For AlGaCo2 (P4/mmm), we look for the strain along [110] under uniaxial stress that brings the density to 7.42 g/cm³, to within 0.01 g/cm³, using PBE calculations in CP2K. The available settings are limited to 0, +1, +2 and +3 %.

At 0 %, the first result is 7.54 g/cm³. The current value is too high. It is known that stretching a crystal usually lowers its density, so +1 % is the sensible next setting. It gives 7.50 g/cm³. Using a straight line through the two latest runs, the estimate is about +3.0 %. The nearest setting available is +3 %. Result: 7.42 g/cm³. Close enough to 7.42 g/cm³, so no further runs are needed.